We search 11 crystals that contain silicon for a maximum zone-centre phonon frequency without LO shift of 818.0 cm⁻¹, within 20.0 cm⁻¹, using PBEsol calculations in VASP, one candidate after another. For every candidate, the mean atomic mass is already available:

```
candidate    structure  mean atomic mass (u)
Ag2HgSiTe3S         Cm                 107.4
CuSiSb2         P4/mmm                  83.8
ZrTaSi2         P4/mmm                  82.1
TiPdSi2           Pmmm                  52.6
Si7GeC8          F-43m                  22.8
NiRuSi2           P4mm                  54.0
ZrHfSi2O8        P-4m2                  37.8
La2ZnSiO6       P4/mmm                  46.7
NiIrSi4         P4/mmm                  60.5
ZnGa6SiN8        P-42m                  39.0
Zn2SiGeN4           Pc                  35.9
```

Earlier results for crystals that contain silicon show that those with a higher mean atomic mass mostly have a lower maximum zone-centre phonon frequency without LO shift, and this guides the choice. The search begins with NiIrSi4, whose maximum zone-centre phonon frequency without LO shift is 424.7 cm⁻¹. With the value below the target, Si7GeC8 is chosen for its lower mean atomic mass of 22.8 u. It yields 819.8 cm⁻¹. The search among the candidates therefore ends with this crystal, whose result lies within the tolerance.